Ionisation energy of MnPbI2Cl2 (single layer) as a function of biaxial strain in its plane

At which biaxial strain in its plane does the ionisation energy of MnPbI2Cl2 (single layer) reach 5.90 eV, within 0.01 eV? Calculations with PBEsol in GPAW answer this. We can run at 0, +1.2, +2.4 and +4.8 %. No other settings are possible.

At 0 %, the first run yields 5.84 eV. The first run at an extreme setting gave a value that was too low. This leaves settings on one side only. We therefore try +1.2 %. The result is 5.87 eV. A straight line through the two latest points suggests +2.4 %. Running at +2.4 %, as close as the settings allow, gives 5.90 eV. The tolerance is met, so the search ends. It took three runs in total.